Screening single layers for a target ionisation energy

Calculations with r2SCAN+D3(BJ) in GPAW 26.7.0 are carried out on 13 single layers, one at a time, to find one with an ionisation energy of 8.091 eV, within 0.100 eV. Prior to these calculations, all structures were relaxed with PBE+D3(BJ).

For all candidates, the band gap has already been calculated. The values are collected below.

```
candidate  band gap (eV)
In2S3               1.40
CaBiS2F             0.96
CaCl2               6.39
Sb2S3               0.97
HgSnSe2             1.62
As2S3               2.43
BiSbTeSe2           1.19
SnSe2               1.05
Sb2Se3              0.83
InSe                2.04
InTe                1.96
Bi2TeSe2            1.52
Al2SeS              2.40
```

Among single layers, a larger band gap has mostly been found together with a higher ionisation energy in earlier results, and the search is directed accordingly.

Starting with BiSbTeSe2, the result obtained is 5.751 eV. The value lies below the target. The search therefore moves to CaCl2, whose band gap of 6.39 eV is larger, and obtains 8.618 eV. Being above the target, this result points to a crystal with a smaller band gap. As2S3, whose band gap is 2.43 eV, gives 5.866 eV. The search ends without a match. Based on the results so far and the rule that guided the search, the wanted crystal should have a band gap between 2.43 eV and 6.39 eV, but none of the remaining candidates falls in that interval. After three runs, the closest result was that of CaCl2, at 8.618 eV.